I wanted to know at which pressure the mean nearest-neighbour distance of Bi2Se3 (R-3m) reaches 2.84 Å, within 0.01 Å. I answered this with calculations using MACE-MPA-0+D3(BJ) in MACE. The answer has to come from runs at 0, 1.5, 3 and 6 GPa, as I cannot run at any other setting.

I started at 0 GPa, which gives 2.91 Å. So far the value is too high. Since pressure usually brings the atoms closer together, I moved to 1.5 GPa, which gives 2.89 Å. A straight line through the last two runs reaches the target at about 5.3 GPa. The nearest setting available is 6 GPa, which gives 2.85 Å. The result meets the target of 2.84 Å within the tolerance, so the search ends after three runs.